Task: among 8 crystals of space group R-3, locate one whose longitudinal speed of sound lies within 0.2 km/s of 7.9 km/s. Each candidate gets its own r2SCAN calculation in the unnamed code. Known beforehand for all candidates, the mean atomic mass is:

```
candidate  mean atomic mass (u)
MnNiF6                       28
Al3GaO6                      25
HfNiO3                       57
Ca2ScBiO6                    43
GaIn3O6                      51
CoPtBr6                      92
TiNiO3                       31
Pd3PtSe8                     96
```

For crystals of space group R-3, earlier results link a higher mean atomic mass to a lower longitudinal speed of sound in most cases. That guides which candidate comes next.

Ca2ScBiO6 goes first, with a longitudinal speed of sound of 6.4 km/s.

The result lies below the target. Next is Al3GaO6, whose mean atomic mass is lower (25 u), and it yields 9.2 km/s.

Linear estimate: a mean atomic mass of about 33 u. Nearest remaining candidate: TiNiO3 (31 u). Result: 8.0 km/s.

We stop at TiNiO3, whose value of 8.0 km/s meets the target. The search takes three runs.